Tuning the change in volume per atom of YAgO2 (P6_3/mmc) by pressure

The task is to locate the pressure at which YAgO2 (P6_3/mmc) reaches a change in volume per atom of -10.53 %, with a tolerance of 0.40 %. Calculations were done with PBEsol in VASP. Runs are available only at 4, 8, 12 and 16 GPa.

The first run, at 4 GPa, gives -3.22 %. Run one was made at the end of the range and returned too high a value. That leaves settings on one side only. 12 GPa comes next and gives -8.40 %.

The next setting comes from a straight line through the last two runs, which hits the target at roughly 15.3 GPa. Nearest available is 16 GPa, with -10.55 %. That is within tolerance of the target, so the search stops here.